### Screening sheets that contain germanium for a target minimum direct gap

We search 15 sheets that contain germanium for one with a minimum direct gap of 0.622 eV (to within 0.080 eV), calculating candidates one by one with rev-vdW-DF2 in Quantum ESPRESSO 7.5. Earlier calculations give the mean nearest-neighbour distance of each candidate, listed below.

```
candidate                             form  mean nearest-neighbour distance (Å)
ZnGeCl6                           2 layers                                2.345
Ge2Sb2S5                      single layer                                2.689
AlGe2SbS5                     single layer                                2.600
Ge2TeSe                           3 layers                                2.631
GePbPBr                       single layer                                2.642
GeBiSbS4                      single layer                                2.710
GeC                    parallel, C over Ge                                1.865
TlGeF3                            2 layers                                2.068
HgGeSe2                       single layer                                2.622
Ge2Sb4Te7Se                   single layer                                2.935
Ge2IN                         single layer                                2.183
GeSe                              5 layers                                2.597
GeBi2Te4     parallel, Te over a deeper Te                                3.042
Ge2NCl                            2 layers                                2.151
GeSnSe2S2                     single layer                                2.536
```

In earlier results for sheets that contain germanium, candidates with a larger mean nearest-neighbour distance were mostly those with a smaller minimum direct gap. This informs which one we try next. The first candidate is AlGe2SbS5, with a minimum direct gap of 0.858 eV. The result is above the target. Next is GeBiSbS4, with a larger mean nearest-neighbour distance of 2.710 Å, giving 1.072 eV. For GeBiSbS4, the value went the wrong way despite its mean nearest-neighbour distance, which shows that other factors matter too. The search goes on. To bring the value down, the search moves to a larger mean nearest-neighbour distance and takes Ge2Sb4Te7Se (2.935 Å), which gives 0.653 eV. This crystal is the one we were looking for, and the search ends here after three runs.